**Search among crystals that contain carbon for a target minimum direct gap**

Target: a minimum direct gap of 3.762 eV, within 0.200 eV. Candidates: 14 crystals that contain carbon. Each is calculated with r2SCAN in GPAW, one at a time. The geometries used here come from a prior PBEsol relaxation. We already have the mean atomic mass for every candidate, as follows.

\begin{tabular}{lr}
\hline
candidate & mean atomic mass (u) \\
\hline
Al2CS (R3m) & 24.5 \\
TaInC2 (P6\_3mc) & 79.9 \\
CO2 (P4\_12\_12) & 14.7 \\
CdSe3C (R-3c) & 72.3 \\
Rb2PdC2 (P-3m1) & 60.3 \\
Ga2CS (R3m) & 45.9 \\
GeSiC2 (R3m) & 31.2 \\
SiC2 (P-3m1) & 17.4 \\
SiC7 (P3m1) & 14.0 \\
CuCNO (R3m) & 26.4 \\
CdCS3 (R-3c) & 44.1 \\
ZrSiC2 (P3m1) & 35.8 \\
CaCdC2O6 (R-3) & 27.3 \\
LiC (Immm) & 9.5 \\
\hline
\end{tabular}

Earlier results for crystals that contain carbon show that those with a higher mean atomic mass mostly have a smaller minimum direct gap. This guides the choice.

The search begins with CuCNO. The calculated minimum direct gap is 2.422 eV. The value is below the target, so we pick a lower mean atomic mass. LiC has 9.5 u and gives 3.844 eV. This crystal is the one that was looked for.